Biaxial strain in the (0001) plane required for a given minimum direct gap of MgSiO3 (R-3)

Calculations with r2SCAN in VASP determine which biaxial strain in the (0001) plane brings the minimum direct gap of MgSiO3 (R-3) to 6.73 eV, within 0.08 eV. Runs are possible only at the following settings: -3, -1.5, 0, +1.5 and +3 %.

Starting point: 0 %, with a result of 7.22 eV. The result exceeds the target, and one run gives no direction. The second run, at +3 %, yields 6.23 eV.

Fitting a straight line to the last two results puts the target near +1.5 %. The run is made at +1.5 %, the nearest available setting, and gives 6.73 eV. That lies within the tolerance, so no further run is needed. Total: three runs.